# Finding the pressure that gives GaInSe2 (R3m) a wanted volume per atom

The task: find the pressure at which GaInSe2 (R3m) has a volume per atom of 25.38 Å³, to within 0.20 Å³. Each run is an rVV10 calculation in the unnamed code. Keep in mind that runs can be done at 0, 2, 4 and 6 GPa and nowhere in between.

A first run at 0 GPa gives 28.02 Å³. Because pressure lowers the volume per atom, a value that is too high points to 2 GPa. That run gives 26.46 Å³. A straight line through the last two runs reaches the target at about 3.4 GPa. The nearest available setting is 4 GPa, which gives 25.36 Å³. The result is within the tolerance, so no more runs are needed. The search took three runs.

The runs described above appear below in the same order as they were made.

| pressure (GPa) | volume per atom (Å³) |
|---|---|
| 0 | 28.02 |
| 2 | 26.46 |
| 4 | 25.36 |